The aim is to find the biaxial strain in the (010) plane that brings the mean nearest-neighbour distance of NbRuO4 (Cmmm) to 1.9985 Å, to within 0.0009 Å. Calculations use PET-MAD-S 1.6 in UPET 0.3.1. We can run at -1, -0.5, 0, +0.5 and +1 % only.

The first run, at 0 %, gives 1.9967 Å. It is known that stretching a crystal usually moves its atoms apart. As the current value is too low, the search moves to +1 % and obtains 2.0056 Å. The target lies between the results at 0 % and +1 %, so the next run is at +0.5 %. It gives 2.0013 Å. No setting reaches the target. 0 % and +0.5 % are neighbours, and 1.9985 Å lies between their results, yet neither falls within the tolerance. The closest is 0 %, with 1.9967 Å, and a straight line between the two results meets the target at about +0.20 %.